Goal: one of 8 crystals that contain silicon with a band gap of 0.29 eV, within 0.05 eV. Candidates are calculated singly with WC in PySCF. The geometries come from a prior relaxation carried out with PBEsol.

The table below lists the mean atomic mass of each candidate, which is already known.

| candidate | structure | mean atomic mass (u) |
|---|---|---|
| SiGe | zinc blende | 50 |
| SiSnC2 | P-4m2 | 43 |
| Mg2Si | antifluorite | 26 |
| CoSi | CsCl type | 44 |
| Si4GeSn | Imm2 | 51 |
| Pt4SiGe | P-6 | 147 |
| SiC | P3m1 | 20 |
| Co2SiGe | P2_1 | 55 |

Earlier results for crystals that contain silicon show that those with a higher mean atomic mass mostly have a smaller value of band gap. I use this to choose the next candidate. For Pt4SiGe, the first candidate, the band gap comes out as 0.00 eV. Too low, so I move to a lower mean atomic mass and pick Co2SiGe (55 u). The result is 0.00 eV. Since this falls short, the next candidate should have a lower mean atomic mass. I choose SiSnC2, at 43 u, and get 1.15 eV. A linear estimate from the last two results gives a mean atomic mass of roughly 52 u. The closest remaining candidate is Si4GeSn (51 u), which yields 0.26 eV. This crystal meets the target, and I end the search.